Locating a wanted density among crystals of three elements

The task in this entry is to find, among 12 crystals of three elements, one whose density is 2.597 g/cm³ within 0.400 g/cm³. Each candidate is calculated separately with PBE in GPAW. The mean atomic mass of each candidate is already known and is listed below.

| candidate | structure | mean atomic mass (u) |
|---|---|---|
| MnHgS2 | P3m1 | 79.91 |
| Cd3SiO | Pm-3m | 76.26 |
| AlCu2Ag | P3m1 | 65.49 |
| TaNbB2 | P4/mmm | 73.87 |
| ZrTiH2 | Pmm2 | 35.28 |
| MgSc2S4 | spinel | 34.64 |
| KClO3 | Pnma | 24.51 |
| CoNiPt | I4mm | 104.24 |
| InAgSe | P4/mmm | 100.55 |
| NiIrMo6 | Pm-3 | 103.33 |
| CaCO3 | R-3c | 20.02 |
| LiPSe2 | Cm | 48.96 |

The choice is guided by a trend seen earlier for crystals of three elements. Where the mean atomic mass is higher, the density is mostly higher as well.

KClO3 comes first and gives 2.166 g/cm³. Too low. I therefore pick MgSc2S4, whose mean atomic mass is higher at 34.64 u, and obtain 2.636 g/cm³. The search is complete after two runs, since this is the crystal sought.